The density of MgGeN2 (P2_1/c) was to be brought to 4.110 g/cm³, within 0.008 g/cm³, by choosing the biaxial strain in the (010) plane. Each run used PBEsol in GPAW. Runs were possible only at -2, -1, 0, +1 and +2 %.

The first run, at 0 %, gave 4.150 g/cm³. It is known that stretching a crystal usually lowers its density. Because the current value was too high, +2 % was chosen next. It gave 4.069 g/cm³.

From a straight line through the last two points, the target lay at about +1.0 %. A run at the nearest available setting, +1 %, returned 4.110 g/cm³. This was within the tolerance, and the search for 4.110 g/cm³ ended after three runs.